### Searching crystals of space group P3m1 for a wanted minimum direct gap

Goal: find a crystal among 9 crystals of space group P3m1 with a minimum direct gap of 2.27 eV ± 0.07 eV. Each candidate gets its own LDA run in VASP.

Each candidate's mean atomic mass is already available. The list:

| candidate | mean atomic mass (u) |
|---|---|
| Mo2TeS3 | 69.3 |
| Mg4Te3Se | 69.9 |
| Al5BPN5 | 20.6 |
| CdPbTe2 | 143.7 |
| MgCdSe2 | 73.7 |
| AlIn2P3 | 58.3 |
| Ti3SnO8 | 32.5 |
| ScAl2GaN4 | 28.1 |
| ScGa5N6 | 39.8 |

The choice leans on earlier results for crystals of space group P3m1, where a higher mean atomic mass has mostly meant a smaller minimum direct gap.

The first run is for ScAl2GaN4: 2.90 eV. The result is above the target, so the next candidate should have a higher mean atomic mass. AlIn2P3 has 58.3 u and comes out at 1.19 eV. The last two results, joined by a straight line, point to a mean atomic mass of about 39.2 u. Among the candidates left, ScGa5N6 is nearest, with 39.8 u, and gives 2.24 eV. So this crystal is the one, and no further candidates need checking.